Finding the pressure that gives Mn3Fe5 (Cmm2) a chosen change in volume per atom

Let's find the pressure at which the change in volume per atom of Mn3Fe5 (Cmm2) hits −5.3 %, within 0.3 %. We use UPET with PET-OMat-S for each run. Keep in mind that runs are possible only at 3, 6, 9 and 12 GPa, and at no other setting.

Starting at 12 GPa, we get −8.3 %.
Starting at the edge of the available settings gave a value below what we want. Nothing lies past that edge, so the search can only continue inward, with 6 GPa. That run gives −3.6 %.
A straight line through the last two runs reaches the target at about 8.2 GPa. The nearest setting we can use is 9 GPa, and it gives −5.4 %.
This is close enough to −5.3 %, and we can stop after three runs.